### Reaching a set band gap in Cd2TeSe (R3m) by changing the biaxial strain in the (0001) plane

Target: a band gap of 1.580 eV for Cd2TeSe (R3m), with a tolerance of 0.008 eV. We vary the biaxial strain in the (0001) plane and calculate each case with PBE0@PBE in GPAW 26.7.0. Structure relaxation was done first, with PBEsol, and the values here build on those structures. The available runs are at 0, +1, +2 and +3 % only.

The first calculation is at +1 %, and it gives 1.603 eV. That is too high. One run does not tell us which way to go, so we try 0 % next and get 1.604 eV.

The result moved away from the target, so the next run is at +2 %, the other way: 1.580 eV. That lands within the tolerance around the target 1.580 eV, and we stop.